The question is which of 9 crystals of space group P31m reaches a mean nearest-neighbour distance of 2.70 Å within 0.03 Å. Each candidate gets its own PBE calculation in VASP. For each candidate the table gives the known mean atomic mass.

```
candidate    mean atomic mass (u)
Cs4Cu6Te5                     103
Na2SO                          24
Na2TeO                         47
Al6Sb3As2P                     59
Lu2YBi3O9                      81
Hf2TaSi9C12                    39
ZrAlN                          44
AlGa2B3P3N3                    28
Na2SeO                         35
```

For crystals of space group P31m, earlier results suggest that the mean nearest-neighbour distance is mostly larger when the mean atomic mass is higher. I pick the next candidate with this in mind. For AlGa2B3P3N3, the first candidate, I get 1.78 Å. The value falls short, so the next candidate is Cs4Cu6Te5, with the higher mean atomic mass of 103 u. I get 2.83 Å. To bring the value down I go to a lower mean atomic mass: Lu2YBi3O9 at 81 u gives 2.30 Å. I am closing this search without a match. From the results so far and the rule that guided the search, the crystal I am looking for should have a mean atomic mass between 81 u and 103 u, but none of the untried candidates falls in that range. The closest result was that of Cs4Cu6Te5, at 2.83 Å.